At what pressure does the density of states near the Fermi level of In4Se2SI (Cm) come to 0.434 states/eV per atom, to within 0.004 states/eV per atom? I looked for it with LDA (VWN), run in FLEUR. The crystal structures had been relaxed beforehand with rev-vdW-DF2, a different method from the one used here. At the moment the only settings I can compute are 0, 1, 2 and 4 GPa.

The first run, at 0 GPa, gives 0.475 states/eV per atom.

Since the first run already used a setting at the end of the range, there was nowhere to go but back. Its value had been too high. I moved to 2 GPa. That run gives 0.431 states/eV per atom.

That is close enough to the target of 0.434 states/eV per atom, and I stopped there.